Which of these 9 crystals of space group P31m that contain sulfur has a lattice parameter c of 6.813 Å, within 0.040 Å? We find out by calculating one candidate after another with SevenNet-0 in SevenNet 0.13.0. Known beforehand, the mean atomic mass of the candidates:

| candidate | mean atomic mass (u) |
|---|---|
| Na2SO | 23.5 |
| Zn6Te3SeS2 | 76.5 |
| Mg3ZnCd2Se3S3 | 58.0 |
| Mg3Zn2CdSe3S3 | 54.1 |
| Cd6Te3SeS2 | 100.0 |
| Pb6Te3SeS2 | 147.4 |
| ZnCd5S6 | 68.3 |
| Zn5CdS6 | 52.6 |
| Hg6Te3SeS2 | 144.1 |

The choice is guided by earlier results for crystals of space group P31m that contain sulfur, in which a higher mean atomic mass mostly meant a larger lattice parameter c.

The first crystal calculated is Na2SO. Result: 4.948 Å. Too low, so we go to a higher mean atomic mass: Hg6Te3SeS2 (144.1 u), which gives 7.412 Å. The last two results, on a straight line, point to a mean atomic mass of about 114.8 u. Cd6Te3SeS2 is closest with 100.0 u and gives 7.323 Å. Too high, so we go to a lower mean atomic mass: Zn6Te3SeS2 (76.5 u), which gives 6.797 Å. So this is the crystal we were looking for.